This section records a search among 11 crystals of two elements for one with a mean nearest-neighbour distance of 2.2952 Å, with a tolerance of 0.0400 Å. Candidates are calculated one after another with PBE+D3 using VASP. The search is guided by the mean atomic mass, known for all candidates and given below.

```
candidate	mean atomic mass (u)
Mg3As2 (Pn-3m)	45
LaZn (CsCl type)	102
Cu3P (P6_3/mmc)	55
SiC (zinc blende)	20
SbO2 (I4_1/amd)	51
CdCl2 (R-3m)	61
NaF (rock salt)	21
GaN (wurtzite)	42
InAu (P4/mmm)	156
ZnSe (rock salt)	72
MgSe (zinc blende)	52
```

Previous work on crystals of two elements shows that a higher mean atomic mass usually goes with a larger mean nearest-neighbour distance. Within crystals of two elements, this serves as a guide when choosing which candidate to calculate.

The first calculation, for InAu, yields 2.9998 Å. This is too high, so the next candidate has a lower mean atomic mass: LaZn, with 102 u. It gives 3.2101 Å. The result for LaZn moved away from the target, against the rule of thumb, so mean atomic mass is not all that counts. The search continues. Since the result exceeds the target, NaF is chosen next for its lower mean atomic mass of 21 u. Its value is 2.3176 Å. The crystal sought has therefore been found, after three runs.